At which biaxial strain in the (0001) plane does the mean nearest-neighbour distance of SnS2 (R-3m) come to 2.579 Å, within 0.002 Å? I answered this with calculations using PET-MAD-S 1.6+D3(BJ) in UPET. Only -1.6, -0.8, 0, +0.8 and +1.6 % can be used as settings.

A first run at 0 % results in 2.570 Å. The value so far is too low. Since stretching a crystal usually moves its atoms apart, I moved to +1.6 %, which gave 2.587 Å. A straight line through the last two runs reaches the target at about +0.85 %. The nearest available setting is +0.8 %, which gives 2.578 Å. The value is within the tolerance, so the search was complete after three runs.